Among 10 crystals that contain titanium, we seek one with a density of 4.206 g/cm³ within 0.100 g/cm³. The density is calculated for one candidate at a time with r2SCAN in ABINIT. The following table gives the known mean atomic mass for all candidates.

| candidate | mean atomic mass (u) |
|---|---|
| TiAl3 (Pmm2) | 32 |
| TiNb (Cmmm) | 70 |
| Ti2O (CdI2 type) | 37 |
| TiO2 (P4_2/mnm) | 27 |
| TiTe2 (CdI2 type) | 101 |
| TiMo (Cmmm) | 72 |
| BaTiO3 (R3m) | 47 |
| TiSi (Cmmm) | 38 |
| TiSi2 (Immm) | 35 |
| TiSi (Amm2) | 38 |

As earlier results for crystals that contain titanium show, candidates whose mean atomic mass is higher usually have a density that is higher as well. The search is steered by this trend.

We begin with TiSi (Amm2), for which the density comes out as 4.391 g/cm³. The result being too high, the search proceeds to TiSi2, whose mean atomic mass of 35 u is lower. It returns 4.125 g/cm³. This identifies the crystal sought, and no further candidates need to be examined.